Which biaxial strain in the (0001) plane gives Mo2Se3S (P-6m2) a density of 6.76 g/cm³, within 0.01 g/cm³? We address this with PBE+D3(BJ) calculations in VASP 6.6.1. Calculations are available only at -1.5, -1, -0.5 and 0 %.

The first run, at -0.5 %, gives 6.74 g/cm³. The result to date is too low. The next step follows from the fact that stretching a crystal usually lowers its density. Setting -1 % gives 6.79 g/cm³. Settings -1 % and -0.5 % are adjacent, and their results enclose the target of 6.76 g/cm³. Neither is within the tolerance. The search therefore ends without a match. The nearest result is 6.74 g/cm³, obtained with -0.5 %. Interpolation suggests about -0.70 %.